## Screening crystals that contain germanium for a target mean nearest-neighbour distance

Which of 9 crystals that contain germanium reaches a mean nearest-neighbour distance of 2.4158 Å, within 0.0300 Å? To answer this, I computed the mean nearest-neighbour distance of one candidate at a time with MACE-MPA-0 in MACE. The following table lists the mean atomic mass, already known for every candidate.

| candidate | mean atomic mass (u) |
|---|---|
| SiGeN2O (P2_1) | 29 |
| Hf4Co7Ge6 (Im-3m) | 92 |
| NiSiGe (P4/mmm) | 53 |
| ZrGeO4 (Pc) | 38 |
| HfGeO4 (I-4m2) | 53 |
| HfSiGe2O6 (P4/mmm) | 45 |
| SiGe3O8 (Pmm2) | 31 |
| CoGe2 (CdI2 type) | 68 |
| SiGe2SnO8 (P3) | 35 |

Earlier results for crystals that contain germanium show that those with a higher mean atomic mass mostly have a larger mean nearest-neighbour distance. I used this trend to guide the choice of candidates. I started the search with SiGeN2O, whose mean nearest-neighbour distance came out as 1.7061 Å. That is too low. Moving to a higher mean atomic mass, I calculated Hf4Co7Ge6, whose mean atomic mass is 92 u, and found 2.5103 Å. The value exceeds the target. I therefore chose a candidate with a lower mean atomic mass, namely CoGe2 (68 u), and obtained 2.4324 Å. The crystal thus meets the criterion, and the search was complete after three runs.